**Finding a crystal with a target minimum direct gap among crystals that contain indium**

The question is which of 9 crystals that contain indium has a minimum direct gap of 1.28 eV, within 0.06 eV. The minimum direct gap is calculated for one candidate at a time with revPBE in GPAW 26.7.0. All structures used here come from an earlier relaxation with PBEsol. For each candidate, the known mean atomic mass is given in the following table.

```
candidate  structure  mean atomic mass (u)
Al2InN3           Cc                 35.13
AlGaIn6N8       P3m1                 56.11
AlInCu2S4        I-4                 49.64
ScInN2        P4/mmm                 46.95
GaInBN3           Cm                 39.56
ScInN2         P-4m2                 46.95
YAl2InO6         R32                 35.37
Ga2InP3         Imm2                 57.86
Ga2InN3       P6_3mc                 49.38
```

For crystals that contain indium, earlier results show that those with a higher mean atomic mass mostly have a smaller minimum direct gap. That helps decide which candidate to try next. The first candidate, YAl2InO6, gives 2.43 eV. The value is above the target. A crystal with a higher mean atomic mass is needed, so I took Ga2InN3 (mean atomic mass of 49.38 u), and it gives 0.65 eV. That is too low, so the next candidate should have a lower mean atomic mass: GaInBN3, with 39.56 u. It gives 1.32 eV. That is within tolerance, so this crystal is the answer to the search.